Selection by density within a set of crystals of three elements

This search covers 11 crystals of three elements. The target is a density of 5.19 g/cm³, within 0.20 g/cm³. r2SCAN+D3(BJ) calculations in VASP are run for one candidate at a time.

Below, the candidates are listed with their known mean atomic mass.

```json
[
  {"candidate": "LiBeAs", "structure": "P4/nmm", "mean atomic mass (u)": 30},
  {"candidate": "TaWS4", "structure": "R3m", "mean atomic mass (u)": 82},
  {"candidate": "TaNb3S8", "structure": "R3m", "mean atomic mass (u)": 60},
  {"candidate": "SrMgSe2", "structure": "P4/mmm", "mean atomic mass (u)": 67},
  {"candidate": "Mo2TeSe3", "structure": "P-3m1", "mean atomic mass (u)": 93},
  {"candidate": "Al5InP6", "structure": "C222", "mean atomic mass (u)": 36},
  {"candidate": "Ti4Te5S3", "structure": "Cm", "mean atomic mass (u)": 77},
  {"candidate": "Ba3BiN", "structure": "P6_3/mmc", "mean atomic mass (u)": 127},
  {"candidate": "HgPSe3", "structure": "C2/c", "mean atomic mass (u)": 94},
  {"candidate": "ZrMo2O8", "structure": "C2/m", "mean atomic mass (u)": 37},
  {"candidate": "ScHO2", "structure": "Pnma", "mean atomic mass (u)": 19}
]
```

Earlier results for crystals of three elements show that those with a higher mean atomic mass mostly have a higher density. This trend guides the choice of candidates.

The calculation for LiBeAs comes first. It yields 3.59 g/cm³. This is too low. A crystal with a higher mean atomic mass is next: SrMgSe2, with 67 u. It gives 4.33 g/cm³. Too low, so we move to a higher mean atomic mass. The candidate is TaWS4, at 82 u. The calculation yields 7.36 g/cm³. From a linear estimate through the last two points, the target lies at a mean atomic mass of about 71 u. Ti4Te5S3, at 77 u, comes closest and returns 5.23 g/cm³. This crystal fulfils the target of 5.19 g/cm³. The search is complete.